This page tracks a search among 11 crystals that contain silicon. The goal is a band gap of 1.8 eV, give or take 0.2 eV. Candidates are calculated one by one with revPBE in GPAW. All calculations start from structures relaxed with PBEsol.

The mean atomic mass is already known for every candidate. It is listed below.

| candidate | mean atomic mass (u) |
|---|---|
| SiGeO4 (F-43m) | 27.5 |
| ZrHfSi2O8 (I-4m2) | 37.8 |
| Si4Ge3C (Amm2) | 42.8 |
| ZrSiO (P4/nmm) | 45.1 |
| Si3GeO8 (R-3) | 23.7 |
| SiSnC2 (P3m1) | 42.7 |
| HfSi3C4 (P3m1) | 38.8 |
| FeSiGe (Fmmm) | 52.2 |
| Pt4Si3Ge (Pmn2_1) | 117.2 |
| HfSi2GeSn2N8 (Pm) | 46.9 |
| CoNiRuSi6 (Imm2) | 43.0 |

We pick candidates using earlier results for crystals that contain silicon. In that group, a higher mean atomic mass mostly means a smaller band gap. We start with FeSiGe. The result is 0.0 eV. Too low. We move to a lower mean atomic mass and try SiGeO4 (27.5 u). The result is 4.3 eV. Drawing a straight line through the last two results gives a mean atomic mass of about 41.9 u. We pick SiSnC2, whose mean atomic mass of 42.7 u is closest. It gives 1.7 eV. The result is close enough to the target. So this crystal is the one we wanted.